### A search of crystals of space group R-3m for a given minimum direct gap

The task is to find a crystal with a minimum direct gap of 1.5 eV, within 0.2 eV, among 12 crystals of space group R-3m. The minimum direct gap of each candidate is computed separately with r2SCAN in GPAW. Before the calculations, each structure was relaxed using PBE. The candidates and their known mean atomic masses:

| candidate | mean atomic mass (u) |
|---|---|
| CsNaF2 | 48 |
| LiScF4 | 21 |
| CsLuS2 | 93 |
| AlAuO2 | 64 |
| AgBiSe2 | 119 |
| AlAgO2 | 42 |
| NaBiS2 | 74 |
| RbKH2 | 32 |
| TlBiSe2 | 143 |
| LiSbO2 | 40 |
| SiC | 20 |
| NaBiSe2 | 97 |

Earlier results for crystals of space group R-3m show that those with a higher mean atomic mass mostly have a smaller minimum direct gap. This guides the choice of the next candidate.

For TlBiSe2, the first candidate, the calculation gives 0.4 eV.

This is too low, so a crystal with a lower mean atomic mass is tried next: AgBiSe2, whose mean atomic mass is 119 u. It gives 1.1 eV.

A linear estimate based on the last two runs points to a mean atomic mass of about 105 u. NaBiSe2, at 97 u, is the nearest remaining choice and gives 1.6 eV.

The search therefore ends with this crystal.